### Finding the pressure at which Zn3Pt3Sb2 (Pmm2) has the desired lattice parameter a

At what pressure does the lattice parameter a of Zn3Pt3Sb2 (Pmm2) reach 4.783 Å, within 0.006 Å? This is determined by calculations with PBEsol in VASP. Runs can be carried out at the following settings only: 0, 2, 4 and 8 GPa.

The first run, at 0 GPa, gives 4.842 Å.

It is known that pressure usually shortens the lattice parameters. With the current value too high, this points to 2 GPa as the next setting, which gives 4.811 Å.

Drawing a straight line through the last two results places the target at about 3.8 GPa. The run is made at 4 GPa, the nearest setting, and gives 4.779 Å.

The result lies within the tolerance of the target value, so the search is complete after three runs.

The table below records each run in the order performed.

```json
[
  {"pressure (GPa)": 0, "a (Å)": 4.842},
  {"pressure (GPa)": 2, "a (Å)": 4.811},
  {"pressure (GPa)": 4, "a (Å)": 4.779}
]
```